I wanted to find which of 9 crystals of two elements has a minimum direct gap of 1.1 eV, within 0.1 eV, calculating the minimum direct gap for one candidate at a time with MS2 in VASP 6.6.1. All structures used here had first been relaxed with PBE+D3(BJ).

The candidates and their known mean atomic mass are as follows.

```
candidate          mean atomic mass (u)
ZrS2 (CdI2 type)                     52
RuSe2 (Pa-3)                         86
InSe (R3m)                           97
ZrSe2 (CdI2 type)                    83
InTe (R3m)                          121
WS2 (P6_3/mmc)                       83
TiO2 (CdI2 type)                     27
WS2 (R3m)                            83
GeF2 (Pnma)                          37
```

Earlier results for crystals of two elements show that those with a higher mean atomic mass mostly have a smaller minimum direct gap. I use this to guide the choice.

I began with RuSe2, whose minimum direct gap I calculated as 0.7 eV.

To bring the value up, I picked ZrSe2, with a lower mean atomic mass (83 u), and got 1.1 eV.

This crystal is the one I was looking for.